Target: formation energy of −0.24 eV/atom, tolerance 0.01 eV/atom. Candidates: 9 crystals of space group Imm2 that contain phosphorus. Method: PBEsol+D3(BJ). Program: SIESTA. Calculations are made one candidate at a time. Table: volume per atom of each candidate, taken from earlier calculations.

```
candidate  volume per atom (Å³)
Al3As2P                    21.8
Ga7Sb4P3                   24.4
In3As2P                    26.9
Ga3AsPN                    17.5
In3AsPN                    22.3
Ga3As2P                    21.6
Al7Sb4P3                   24.8
Ga2InP3                    21.6
AlIn2As2P                  25.1
```

Selection rule, valid for crystals of space group Imm2 that contain phosphorus: a larger volume per atom mostly indicates a higher formation energy, according to earlier results.

1. Candidate 1: Al3As2P. Calculated formation energy: −0.42 eV/atom.
2. Since the value falls short of the target, the search moves to a larger volume per atom. In3As2P, at 26.9 Å³, gives −0.15 eV/atom.
3. Assuming a linear relation between the last two points gives 25.2 Å³. The remaining candidate closest to this in volume per atom is AlIn2As2P (25.1 Å³). Its value is −0.23 eV/atom.

This crystal meets the criterion, which concludes the search.